Finding a crystal with a target minimum direct gap among crystals of space group R3

Using r2SCAN+rVV10 in VASP 6.6.1, we compute the minimum direct gap of 17 crystals of space group R3 one by one until a candidate reaches 1.847 eV within 0.100 eV. All calculations use structures that we first relax with PBEsol.

The following table gives the known mean atomic mass of each candidate.

| candidate | mean atomic mass (u) |
|---|---|
| Sc2AlGaO6 | 28.3 |
| AlGaIn2S6 | 51.9 |
| BaTiFe2O6 | 39.3 |
| YIn3O6 | 52.9 |
| Li2NbBiO6 | 41.2 |
| Hf3Ge3N8 | 61.8 |
| BaFe2SnO6 | 46.4 |
| Mg2TiGeO6 | 26.5 |
| HfZn2SnO6 | 52.4 |
| AlGaBi2O6 | 61.1 |
| Li2TaNbO6 | 38.4 |
| GaIn3O6 | 51.0 |
| KLiBi2O6 | 56.0 |
| GeSn6C5 | 70.4 |
| Ce2SnPbO6 | 70.2 |
| Ge3Sn3N8 | 49.0 |
| Hf3Si3N8 | 52.3 |

The choice of candidates follows a trend seen in earlier results for crystals of space group R3. In these, a higher mean atomic mass usually comes with a smaller minimum direct gap.

Sc2AlGaO6 comes first, with a calculated minimum direct gap of 5.460 eV. The result lies above the target, which points to Hf3Ge3N8 with its higher mean atomic mass of 61.8 u. It yields 1.748 eV. This crystal is therefore the one we look for, and the search ends.